This entry searches 9 films that contain mercury for a work function of 3.98 eV within 0.06 eV, calculating one candidate at a time by PBE in Quantum ESPRESSO.

The mean nearest-neighbour distance of each candidate is known from earlier calculations and is listed below.

```
candidate,crystal structure,film,mean nearest-neighbour distance (Å)
Na3Ag2Hg4(10-10),–,"14 Å, Ag at the surface",3.01
NaHg(001),Cmcm,5.3 Å,3.15
Hg3Te2S(110),–,"14 Å, S at the surface",2.72
Ag3Hg2Pb5(110),–,"13 Å, Hg at the surface",3.15
Na6Cu2HgO6(110),–,"7 Å, Cu at the surface",2.07
ZnHg2(0001),–,"7 Å, Hg at the surface",2.63
Na3Al2Hg4(10-10),–,"14 Å, Al at the surface",2.98
NaHg2(10-10),P6/mmm,4.5 Å,3.17
HgPd2Pt(010),C2/m,4.4 Å,2.74
```

Among films that contain mercury, a larger mean nearest-neighbour distance has mostly gone with a smaller work function in earlier results. I let this guide which candidate to try.

1. I start with NaHg(001) and obtain 2.75 eV.
2. That is too low, so I turn to a crystal with a smaller mean nearest-neighbour distance: Hg3Te2S(110), whose mean nearest-neighbour distance is 2.72 Å. It gives 5.25 eV.
3. The linear estimate through the last two points is a mean nearest-neighbour distance of 2.94 Å. The nearest candidate still open is Na3Al2Hg4(10-10), with 2.98 Å. The result is 4.09 eV.
4. From the last two results, a straight line points to a mean nearest-neighbour distance of about 3.00 Å. I take Na3Ag2Hg4(10-10), whose mean nearest-neighbour distance of 3.01 Å is the closest remaining, and get 3.91 eV.

The search ends without a match. From the results so far and the rule that guided the search, the wanted crystal should have a mean nearest-neighbour distance between 2.98 Å and 3.01 Å, but none of the untried candidates falls in that range. The closest result was that of Na3Ag2Hg4(10-10), at 3.91 eV.